Here we search for the biaxial strain in its plane that gives Bi5SbS9 (single layer) a minimum direct gap of 0.89 eV, within 0.01 eV, using PBE in FLEUR MaX-R8.1. Keep in mind that runs can be done at 0, +1, +2 and +3 % and nowhere in between.

Start with +2 %: the result is 0.95 eV. We are too high, and a single run says nothing about the direction. So we also run at 0 %, which gives 1.12 eV. A straight line through the last two runs reaches the target at about +2.7 %. The nearest available setting is +3 %, which gives 0.89 eV. This is within the tolerance, so the search stops here.